Search over share of Cd replaced by Zn for the volume per atom of CdSe2 (Pa-3)

At which share of Cd replaced by Zn does CdSe2 (Pa-3) have a volume per atom of 20.7 Å³, within 0.2 Å³? To be answered by LDA calculations in CP2K. Runs are available only at 0, 25, 50, 75 and 100 %.

At 25 %: 22.5 Å³. Value too high. Probe at 50 % to find the direction: 21.6 Å³. Estimate by straight line: 75 %. Next run at 75 %: 20.7 Å³. This is within the tolerance around the target of 20.7 Å³, so the search ends here after three runs.